The question here is at which biaxial strain in the (001) plane the in-plane stress of C (diamond) reaches -12.7 GPa, within 1.0 GPa. We answer it with CHGNet 0.3.0 calculations in the chgnet package. Calculations are possible at -2, -1, +1 and +2 %, and at no other settings.

The first run, at +1 %, gives 6.4 GPa. We know that more stretching needs more tensile stress. With the current value too high, the workflow steps to -1 % and obtains -5.9 GPa.

A linear estimate from the last two runs suggests -2.1 %. The nearest setting on offer is -2 %, and it gives -12.3 GPa. This meets the target within the tolerance. The search took three runs in total.